The target is a shear modulus of 71 GPa, within 4 GPa, among 13 crystals of space group P4/mmm that contain nitrogen. Each candidate is calculated in turn with PET-OMat-S, using UPET. Below, the formation energy of each candidate is given as found in earlier calculations.

| candidate | formation energy (eV/atom) |
|---|---|
| Ta2SiN | -0.05 |
| Mg6Zn2BN | -0.04 |
| Mn6FePtN2 | -0.28 |
| Mn6Co2CN | -0.08 |
| YSc7N8 | -1.92 |
| TaNbCN | -0.77 |
| La2PN | -1.22 |
| Y3InN4 | -1.27 |
| Cd2Cu2N | 0.35 |
| LaVN2 | -0.55 |
| ZrHfCN | -1.43 |
| LaInN2 | -0.45 |
| YIn7N8 | 0.00 |

Among crystals of space group P4/mmm that contain nitrogen, a higher formation energy has mostly gone with a lower shear modulus in earlier results, and the search uses this to choose. Mg6Zn2BN comes first. Its shear modulus is 33 GPa. The value is below the target. A candidate with a lower formation energy, LaVN2 at -0.55 eV/atom, gives 71 GPa. This crystal matches the target of 71 GPa and is the one that was looked for. The search ends after two runs.